To find the biaxial strain in the (0001) plane at which the band gap of Sc2Ge2Te5 (P-3m1) is 0.59 eV, within 0.01 eV, I ran a series of calculations with LDA in CP2K 2026.2. Runs are possible only at -2.4, -1.2, 0, +1.2 and +2.4 %, so that is the set of settings to choose from.

The first setting was 0 %, with a result of 0.48 eV.

This was below the target, but with only one run I could not tell which direction to take, so I tried -1.2 % next and got 0.35 eV.

Drawing a straight line through the last two results puts the target at roughly +1.0 %. The closest setting I could use was +1.2 %, and there the result was 0.59 eV.

Since this lies within the tolerance, the search was complete after three runs.